**Which of the crystals of three elements has the wanted Debye temperature**

Here, 12 crystals of three elements are candidates, and the task is to find one whose Debye temperature is 254.54 K, within 10.00 K. Debye temperature is calculated for each in turn with PBE in VASP. Values of the volume per atom from earlier calculations are collected below for all candidates.

```
candidate	structure	volume per atom (Å³)
Ga2InAs3	P6_3mc	25.71
Mg4SiGe	P4/mmm	21.70
Al2InSb3	P3m1	32.20
Sc2CuAg	Heusler	18.93
Mg4ZnSe5	I4/m	20.59
TaFeSb	half-Heusler	17.58
Sc3Cu2Ru	P-3m1	17.06
Sr4SeS3	Pm-3m	28.72
Sc3InN4	R-3m	11.91
ZnCd3S4	P-43m	24.55
LiInS	P4/mmm	22.32
Ge2PbS3	P-3m1	22.27
```

Earlier results for crystals of three elements show that those with a larger volume per atom mostly have a lower Debye temperature, and this guides the choice.

The first candidate is Sc3InN4, with a Debye temperature of 694.34 K. Too high. Next comes Al2InSb3, whose volume per atom is larger at 32.20 Å³, and it gives 244.85 K. This matches the target of 254.54 K within the tolerance, and after two runs the crystal sought has been found.